### Finding the thickness of a film with (11-20) faces that gives Al2AsP (R3m) a desired surface energy

The question here is at which thickness of a film with (11-20) faces the surface energy of Al2AsP (R3m) reaches 0.886 J/m², within 0.001 J/m². Calculations with PBEsol in GPAW are used to answer it. Calculations are available only at the following settings: 3.9, 7.9, 11.8 and 15.8 Å.

A first calculation at 11.8 Å yields 0.883 J/m². That falls short of the target. To learn which direction helps, we make a second run at 7.9 Å, which gives 0.873 J/m². Going in the opposite direction, to 15.8 Å, gives 0.885 J/m², since the last step had led away from the target. With that, the target is met within the tolerance, and the search ends.